Among 12 crystals that contain strontium, one with a formation energy of -1.386 eV/atom, within 0.080 eV/atom, was to be found. Candidates were calculated one at a time with PBEsol in VASP.

For each candidate the volume per atom was known beforehand from earlier calculations, as shown in the following table.

| candidate | volume per atom (Å³) |
|---|---|
| SrCaAsCl (Pmmm) | 27.547 |
| Sr2NbRuO6 (P4/mmm) | 12.440 |
| Ba3Sr2CaO6 (P-62m) | 17.668 |
| SrGa2O4 (Cc) | 14.362 |
| SrMg4Si3 (P4/mmm) | 21.686 |
| SrS2 (Immm) | 25.636 |
| Sr2SnPbO6 (Pmm2) | 14.415 |
| SrCaNb2O6 (P4/mmm) | 12.795 |
| Sr2CuBrO2 (R-3m) | 21.837 |
| SrCaSn2O6 (Amm2) | 13.345 |
| SrZnTeSe (R3m) | 26.563 |
| SrHf2SnO6 (P4/mmm) | 13.733 |

The candidates were chosen with the help of earlier results for crystals that contain strontium, in which a larger volume per atom mostly goes together with a higher formation energy.

1. A value of -0.971 eV/atom was obtained for SrZnTeSe, the first candidate.
2. The result exceeded the target, and Sr2CuBrO2, whose volume per atom was 21.837 Å³, was chosen for its smaller volume per atom. It gave -2.154 eV/atom.
3. A linear estimate from the last two results places the target at a volume per atom of about 24.905 Å³. The nearest remaining candidate is SrS2, at 25.636 Å³, which gave -1.396 eV/atom.

This lies within the tolerance, and the search was stopped after three runs, with this crystal as the result.